Tuning the lattice parameter a of LaGaO3 (cubic perovskite) by pressure

We searched for the pressure that brought the lattice parameter a of LaGaO3 (cubic perovskite) to 3.838 Å, to within 0.002 Å, using PBEsol calculations in Quantum ESPRESSO. Only a fixed set of settings was available for the simulations: 0, 2, 4 and 6 GPa.

A first calculation at 2 GPa yielded 3.855 Å. With the current value too high, the search drew on a basic fact: pressure usually shortens the lattice parameters. Following it, the next run was made at 4 GPa and gave 3.843 Å. That step went the right way but not far enough, so the next run was at 6 GPa, further on. It gave 3.831 Å. The search ended without a match. Between 4 GPa and 6 GPa, adjacent in the list of settings, the result passed through 3.838 Å, but neither run was close enough. The nearer result belonged to 4 GPa, at 3.843 Å. Drawing a straight line between the two suggested the target would be reached at roughly 4.8 GPa.